Let's find, for Ag5AsBr2 (R-3m), the pressure at which the lattice parameter c is 32.516 Å, allowing 0.006 Å either way. The calculations are done with PBEsol in the unnamed code. Our options for the calculation are 0, 0.5, 1 and 1.5 GPa. Any answer has to be one of these.

Our first run is at 1.5 GPa, and it returns 32.481 Å. Here is the reasoning. The value is too low, and pressure usually shortens the lattice parameters. Following that, we pick 0.5 GPa and get 32.537 Å. Put a straight line through the last two results and it crosses the target around 0.88 GPa. The closest setting on offer is 1 GPa, which gives 32.505 Å. No available setting works. The target of 32.516 Å lies between the results for 0.5 GPa and 1 GPa, two neighbouring settings, yet both miss the tolerance. Of the two, 1 GPa is closest with 32.505 Å. Drawing a line between them, we would hit the target near 0.83 GPa.